The question was at which biaxial strain in the (10-10) plane the minimum direct gap of AlInO3 (R32) would be 2.612 eV, with a tolerance of 0.020 eV. It was answered by runs with PBE in CP2K. The geometries used here came from an earlier relaxation with PBEsol. At no setting other than -2, -1, 0, +1 and +2 % was a run possible.

At -1 %, the starting point, the result was 2.898 eV. The result was too high, and by itself it could not show the direction to take. A run at +1 % followed and gave 2.746 eV.

From the last two runs, a linear estimate placed the target at roughly +2.8 %. The nearest setting available was +2 %, which gave 2.616 eV. The target of 2.612 eV was thereby met within the tolerance, and the search ended after three runs.